## Target volume per atom for HfSn2S6 (C2/m): search over the pressure

The volume per atom of HfSn2S6 (C2/m) is to be brought to 20.393 Å³, within 0.100 Å³, by choice of the pressure. Runs at several settings are calculated with rev-vdW-DF2 in CP2K 2026.2. No settings other than 0, 1.5, 3, 4.5 and 6 GPa are accessible for the runs.

A first run at 0 GPa gives 23.022 Å³. Because pressure lowers the volume per atom, a value that is too high indicates on which side the next setting should lie. The setting 1.5 GPa was taken and yielded 22.092 Å³. From a straight line through the last two results, the target is expected near 4.2 GPa. The run is made at 4.5 GPa and gives 20.888 Å³. The linear estimate from the last two runs is about 5.7 GPa. At 6 GPa, the closest setting available, 20.438 Å³ is obtained. The result lies close enough to the target, and no further runs are needed. In total, four runs were made.